We seek the pressure at which NbB2 (P6/mmm) has an elastic constant C11 of 552.2 GPa, to within 3.0 GPa, and determine it with PET-OMAD-S calculations in UPET 0.3.1. For this question the available settings are 0, 2, 4, 6 and 8 GPa, and the answer must be drawn from among them.

A first calculation at 0 GPa yields 523.2 GPa.

The first run used a setting at one end of the available range, and its value came out too low. Only the settings on one side of it therefore remain, and the next is 4 GPa, which gives 546.3 GPa.

The step was in the right direction but too short. A run further on, at 6 GPa, gives 560.1 GPa.

Here the search finds no suitable setting. The target of 552.2 GPa falls between the results for 4 GPa and 6 GPa, yet both miss it by more than the tolerance. The best available choice is 4 GPa, with 546.3 GPa. Linear interpolation between the two results suggests the target would be met at about 4.9 GPa.